## A wanted basal-plane lattice thermal conductivity at 300 K among crystals of space group P3m1

Which of 9 crystals of space group P3m1 has a basal-plane lattice thermal conductivity at 300 K of 63.55 W/(m K), within 1.00 W/(m K)? Candidates are calculated one by one with PBEsol in VASP 6.6.1.

Below, the transverse speed of sound of each candidate, taken from earlier calculations.

| candidate | transverse speed of sound (km/s) |
|---|---|
| GaInBP3 | 3.325 |
| InAlSb2 | 2.188 |
| CuSbS2 | 2.430 |
| Al3SbP2 | 3.431 |
| MgCdTe2 | 1.599 |
| YScGaN3 | 3.704 |
| Al3Ga3Sb5As | 2.494 |
| GaIn2P3 | 2.820 |
| MgGeN2 | 4.067 |

Earlier results for crystals of space group P3m1 show that a higher transverse speed of sound mostly goes with a higher basal-plane lattice thermal conductivity at 300 K. This guides the choice. Starting with Al3Ga3Sb5As gives 22.36 W/(m K). The last result is below the target, so the search moves to a higher transverse speed of sound. MgGeN2, with 4.067 km/s, gives 62.95 W/(m K). Done in two runs: this crystal is the one that was looked for.